## Searching crystals that contain gallium for a given minimum direct gap

This section searches 9 crystals that contain gallium for a minimum direct gap of 1.40 eV, with a tolerance of 0.06 eV. We compute the minimum direct gap of one candidate after another with PBEsol in SIESTA 5.4.2. All structures enter these calculations after a prior relaxation with r2SCAN.

The following table lists the mean atomic mass of each candidate, which is known beforehand.

| candidate | mean atomic mass (u) |
|---|---|
| GaAl3N4 (P3m1) | 25.8 |
| Ga3AlAs4 (R3m) | 67.0 |
| Al2Ga3InN6 (Pm) | 38.5 |
| AlGaAsP (Cm) | 50.7 |
| Ga2O3 (Pna2_1) | 37.5 |
| ScGaN2 (P3m1) | 35.7 |
| Ga2CdS4 (spinel) | 54.3 |
| Al5GaSb6 (P-4m2) | 77.9 |
| Al2GaBSb4 (Cm) | 77.7 |

The choice of the next candidate follows a trend seen in earlier results for crystals that contain gallium: a higher mean atomic mass mostly comes with a smaller minimum direct gap.

A first calculation, for GaAl3N4, returns 3.45 eV. Since the result exceeds the target, the next candidate has a higher mean atomic mass. We take Ga3AlAs4 (67.0 u) and find 0.76 eV. The last two results, joined by a straight line, point to a mean atomic mass of about 57.2 u. Of the candidates left, Ga2CdS4 (54.3 u) comes closest, and its calculation returns 1.62 eV. After three runs, the search ends without a match. The results so far, together with the rule that guides the search, place the wanted crystal at a mean atomic mass between 54.3 u and 67.0 u, but none of the untried candidates falls in that range. The closest result belongs to Ga2CdS4, at 1.62 eV.